On the pressure at which Sc2Al (P6_3/mmc) attains a set shortest interatomic distance

Target: a shortest interatomic distance of 2.791 Å for Sc2Al (P6_3/mmc), within 0.002 Å, reached by adjusting the pressure. Each run is a PBEsol calculation in the unnamed code. Only the settings -2, -1, 0, 0.3, 0.7, 1.5, 3, 5, 7.5 and 10 GPa can be used for runs.

The first run is made at 0 GPa. Result: 2.800 Å. So far the result is too high. It is known that pressure usually brings the atoms closer together. The next setting was therefore 3 GPa, which gave 2.768 Å. A straight line through the two latest results meets the target at about 0.84 GPa. The setting 0.7 GPa is taken as nearest and gives 2.792 Å. The target of 2.791 Å is met within the tolerance. The search is complete after three runs.